**Selection of a crystal with a chosen shear modulus from crystals that contain gallium**

The goal is a crystal with a shear modulus of 22 GPa, within 2 GPa, from among 11 crystals that contain gallium. Each candidate is computed separately using MACE-MPA-0 in MACE. Earlier calculations give the mean nearest-neighbour distance for every candidate. The values are as follows.

| candidate | mean nearest-neighbour distance (Å) |
|---|---|
| Ga2In2Sb3As (Pm) | 2.67 |
| YGaIn2O6 (P-6m2) | 2.11 |
| Ga4SiGeSe2 (I-4) | 2.44 |
| Zr4GaIn (P-6m2) | 2.90 |
| GaIn2As2P (P3m1) | 2.55 |
| GaBPN (P3m1) | 1.80 |
| Ga2Cu2TeS3 (C2) | 2.36 |
| Ga6As4PN (Pm) | 2.30 |
| Sc2Ga3In3O12 (R3) | 2.02 |
| ScAl3Ga2B2N8 (Cm) | 1.74 |
| Al3GaIn6B2Sb12 (P1) | 2.59 |

For crystals that contain gallium, earlier results indicate that the shear modulus is mostly lower where the mean nearest-neighbour distance is larger. This serves as a guide.

The first candidate is Ga2Cu2TeS3. Its shear modulus comes out as 26 GPa. The value lies above the target. Next comes Ga4SiGeSe2, which has a larger mean nearest-neighbour distance, namely 2.44 Å, and gives 20 GPa. The search is complete. This crystal is the one that was looked for.